The target is a minimum direct gap of 6.448 eV for MgO (rock salt), with a tolerance of 0.009 eV. We vary the shear strain between [001] and [110] and calculate each setting with HSE06 in Quantum ESPRESSO. We took the structures as relaxed with r2SCAN and did not relax them again. Only the settings 0, +1.5, +3 and +4.5 % can be computed, and the search is restricted to these values.

At 0 %, the first calculation gives 6.511 eV. Because the first run already sat at the end of the range and came out too high, every remaining setting lies on one side of it. We therefore continued with +1.5 % and obtained 6.453 eV. That is close enough to the target of 6.448 eV, and the search stops after two runs.